## Finding the pressure that gives HfTiPb2O6 (P4/mmm) a chosen mean nearest-neighbour distance

We want to find the pressure at which HfTiPb2O6 (P4/mmm) has a mean nearest-neighbour distance of 2.099 Å, within 0.003 Å. To find it, we use calculations with PBE, carried out in VASP. Calculations are available only at the following settings: 0, 5, 10, 15 and 20 GPa.

At 0 GPa, the first calculation gives 2.157 Å. The value so far is too high. Since pressure usually brings the atoms closer together, the next setting should lie on the side this indicates, so we try 10 GPa. It gives 2.122 Å. If we draw a straight line through the last two results, it meets the target near 16.6 GPa. We run at 15 GPa, the closest setting available, and obtain 2.107 Å. From a straight line through the two most recent results, the target lies at about 17.7 GPa. So the next run is at 20 GPa, the nearest available setting. It gives 2.093 Å. No available setting meets the target. The neighbouring settings 15 GPa and 20 GPa give results on either side of 2.099 Å, yet both fall outside the tolerance. The nearest is 20 GPa, with 2.093 Å, and linear interpolation between the two places the target at about 17.9 GPa.

The following table gathers every run from this section, in the order in which it was performed.

\begin{tabular}{lr}
\hline
pressure (GPa) & mean nearest-neighbour distance (Å) \\
\hline
0 & 2.157 \\
10 & 2.122 \\
15 & 2.107 \\
20 & 2.093 \\
\hline
\end{tabular}